Which of 11 crystals that contain tin has a density of 5.8 g/cm³, within 0.1 g/cm³? We calculate the density of one candidate at a time with rev-vdW-DF2 in CP2K. Below, each candidate appears with its known mean atomic mass.

| candidate | structure | mean atomic mass (u) |
|---|---|---|
| Sn8Pb2Te8SeS | Cmmm | 124.80 |
| HfSi3SnC3 | P3m1 | 52.19 |
| Sn2SeS3 | Pm | 68.76 |
| Ti2SnS6 | P-3m1 | 45.20 |
| HfSnSe2S2 | Pm | 86.54 |
| Si3GeSnC3 | P3m1 | 38.95 |
| Pt2SnS6 | P-31m | 77.91 |
| Mg2Sn2TeSe2S | Pmmm | 75.45 |
| K2Sn2SbP | P3m1 | 78.06 |
| SnC | zinc blende | 65.36 |
| Hg4SnTe4Se | R3m | 151.04 |

Earlier results for crystals that contain tin show that those with a higher mean atomic mass mostly have a higher density as well. This trend guides the choice of candidates.

First up is Sn8Pb2Te8SeS, yielding 6.3 g/cm³.

That is too high, so we pick a crystal with a lower mean atomic mass: HfSnSe2S2, with 86.54 u. It gives 5.8 g/cm³.

That matches the target of 5.8 g/cm³, and the search ends after two runs.